Target: a density of states near the Fermi level of 0.690 states/eV per atom for TiWO4 (Cmmm), to within 0.006 states/eV per atom. Variable: biaxial strain in the (010) plane. Calculations: PBE, VASP 6.6.1. Calculations are available only at -2, -1, 0, +1 and +2 %.

The first run, at 0 %, gives 0.626 states/eV per atom. The result lies below the target. To find out which way the value moves, a run at -1 % is made, giving 0.601 states/eV per atom. A straight line through the last two runs reaches the target at about +2.6 %. The nearest available setting is +2 %, which gives 0.692 states/eV per atom. This satisfies the tolerance for the target value 0.690 states/eV per atom, and the search ends after three runs.